Searching point defects in crystals that contain nitrogen for a target substitution energy

Which of these 11 point defects in crystals that contain nitrogen has a substitution energy of 3.0 eV, to within 0.2 eV? We find out by calculating candidates one after another with r2SCAN in VASP 6.6.1.

We already have the change in volume per atom of every candidate from earlier calculations. The table sums it up.

```
candidate,crystal structure,defect,change in volume (%)
CaCN2,R-3m,"B-doped, cell of 32 atoms",0.4
Ta2NbN3,Amm2,"O-doped, cell of 30 atoms",0.1
Zr2CN,R-3m,"Nb-doped, cell of 28 atoms",-1.0
ZrHfCN,R3m,"S-doped, cell of 28 atoms",2.7
Zn3Si2GeN6,P31m,"Ga-doped, cell of 36 atoms",0.9
Hf2Ti2CN3,P4/mmm,"Si-doped, cell of 32 atoms",3.4
TaNb3N4,Cm,"C-doped, cell of 24 atoms",0.4
Zr3HfCN3,P3m1,"P-doped, cell of 32 atoms",2.6
HfMoN2,P-6m2,"Zr-doped, cell of 36 atoms",0.3
Ti3CrN4,P4/mmm,"Cl-doped, cell of 32 atoms",4.3
SiGe5N8,R-3m,"Bi-doped, cell of 28 atoms",5.6
```

For point defects in crystals that contain nitrogen, earlier results point to a trend: the change in volume per atom and the substitution energy mostly rise together. So a larger change in volume per atom suggests a higher substitution energy, and we pick accordingly.

For the first candidate, O-doped Ta2NbN3, the substitution energy is −0.7 eV. The result is below target, so a larger change in volume per atom is called for. Cl-doped Ti3CrN4 has 4.3 % and comes out at 4.2 eV. From the last two runs, a linear estimate suggests a change in volume per atom near 3.3 %. Si-doped Hf2Ti2CN3 is closest among the rest at 3.4 %, and it comes out at 4.0 eV. Too high. Next is S-doped ZrHfCN, whose change in volume per atom is smaller at 2.7 %, and it gives 0.4 eV. Closing note on this search. The results so far, read together with the guiding rule, put the change in volume per atom of the wanted crystal between 2.7 % and 3.4 %. Among the candidates not yet tried, none has a change in volume per atom in that range. Nearest so far: 4.0 eV, for Si-doped Hf2Ti2CN3.